### Setting the band gap of LaTaO4 (Cmc2_1) through the strain along [100] under uniaxial stress

The aim here is to find the strain along [100] under uniaxial stress that gives LaTaO4 (Cmc2_1) a band gap of 3.031 eV within 0.030 eV. All calculations were done with optB88-vdW in SIESTA. The crystal structures had been relaxed with r2SCAN before these calculations. Only -3, -1.5, 0, +1.5 and +3 % can be used as settings.

A first run at 0 % results in 3.300 eV.

Because the result is too high and a single point gives no direction, the next run was at −3 %. It yields 3.668 eV.

A linear estimate from the last two points gives about +2.2 %, so I chose the nearest available setting, +1.5 %. This yields 3.135 eV.

Drawing a straight line through the two most recent results puts the target at roughly +2.4 %. The nearest setting I can use is +3 %. It gives 3.029 eV.

This falls within the tolerance, which ends the search after four runs.